For W4SeS7 (P3m1), the biaxial strain in the (0001) plane giving a volume per atom of 17.614 Å³ within 0.050 Å³ is located with GFN1-xTB calculations in tblite. Calculations are available only at 0, +0.8, +1.6 and +2.4 %.

Starting at 0 %, the result is 17.252 Å³.

The result is too low. It is known that stretching a crystal usually gives it more volume, which points to +1.6 %. The run at +1.6 % gives 17.714 Å³.

Between 0 % and +1.6 % the result must pass the target, so we run at +0.8 % in between, obtaining 17.484 Å³.

The target of 17.614 Å³ falls between the results for +0.8 % and +1.6 %, two adjacent settings, and no available setting reaches it within tolerance. The closest run is +1.6 %, giving 17.714 Å³. Straight-line interpolation puts the target at roughly +1.25 %.